# Matching a target minimum direct gap within crystals of space group P4mm

I search 12 crystals of space group P4mm for a minimum direct gap of 2.327 eV, within 0.060 eV, calculating each candidate in turn with WC in GPAW 26.7.0. The table below lists the mean atomic mass of each candidate, which is already known.

| candidate | mean atomic mass (u) |
|---|---|
| NaNbO3 | 33 |
| BaTaNO2 | 73 |
| Ti2SnPbO6 | 52 |
| HfPbO3 | 87 |
| CaTaNO2 | 53 |
| SrTaNO2 | 63 |
| PbTiO3 | 61 |
| KNbO3 | 36 |
| BaSrTi2O6 | 42 |
| Ti2GePbO6 | 47 |
| BaTiO3 | 47 |
| Na2Cu2TeSe | 63 |

Earlier results for crystals of space group P4mm show that those with a higher mean atomic mass mostly have a smaller value of minimum direct gap. I use this to choose the next candidate.

My first run is for CaTaNO2, and the result is 1.500 eV. Too low, so I move to a lower mean atomic mass and pick KNbO3 (36 u). The result is 2.450 eV. Linear estimate from the last two runs: a mean atomic mass of about 38 u. Of those left, BaSrTi2O6 (42 u) is nearest and gives 2.205 eV. I did not find a suitable crystal. Based on the results and the guiding rule, the target of 2.327 eV calls for a mean atomic mass between 36 u and 42 u, and the candidates not yet computed all lie outside that range. Over three runs, the closest result was for BaSrTi2O6, with 2.205 eV.